Which of 9 crystals of space group P4/mmm has a bulk modulus of 60.8 GPa, within 6.0 GPa, is determined by calculating the bulk modulus of one candidate at a time with PW91 in VASP. The table below lists the mean nearest-neighbour distance of each candidate, taken from earlier calculations.

```
candidate  mean nearest-neighbour distance (Å)
Nb3W                                     2.842
LiBi                                     3.189
ScInN2                                   2.301
SnPbTe2                                  3.245
PbSnS2                                   2.960
SnPbSe2                                  3.068
AuPt                                     2.846
Mg2AsH                                   2.292
NaBi                                     3.447
```

For crystals of space group P4/mmm, earlier results indicate that the bulk modulus is mostly lower where the mean nearest-neighbour distance is larger. This trend is used to select the next candidate. The first calculation, for LiBi, gives 35.4 GPa. With the value too low, the next choice is PbSnS2, whose mean nearest-neighbour distance of 2.960 Å is smaller. The calculation gives 55.8 GPa. This lies within the tolerance, which identifies this crystal as the one sought.